# Screening crystals of space group R3 for a target minimum direct gap

Which of 8 crystals of space group R3 has a minimum direct gap of 0.75 eV, within 0.07 eV? The minimum direct gap is calculated for one candidate at a time, with SCAN in GPAW 26.7.0. Before these calculations, the structures had been relaxed with r2SCAN. The candidates and their known mean atomic masses are listed below.

| candidate | mean atomic mass (u) |
|---|---|
| AlGa2InO6 | 37.7 |
| KNaNb2O6 | 34.4 |
| NaLiNb2O6 | 31.2 |
| ZnCdGe2O6 | 41.9 |
| ZnCdSi2O6 | 33.0 |
| ZnCdSn2O6 | 51.1 |
| Ge7Te6Se | 96.6 |
| NaNb2AgO6 | 41.3 |

Earlier results for crystals of space group R3 show a trend. Those with a higher mean atomic mass mostly have a smaller minimum direct gap. We use this to guide the choice.

ZnCdSn2O6 is the first candidate. It gives 1.93 eV.

Since the value is too high, we move to a higher mean atomic mass. The candidate is Ge7Te6Se (96.6 u), which gives 0.78 eV.

This crystal meets the target. The search took two runs.